For RbCl (rock salt), I'm looking for the pressure that gives a minimum direct gap of 5.727 eV ± 0.020 eV, using SCAN in VASP 6.6.1. For this check, the available settings are 0, 0.5, 1 and 2 GPa, so the answer has to come from one of those.

Starting point 0 GPa, result 5.552 eV. First run: an extreme setting, and the value is too low. There is nothing further out in that direction, so the search moves the other way. 1 GPa gives 5.718 eV. Close enough to the target of 5.727 eV. Done after two runs.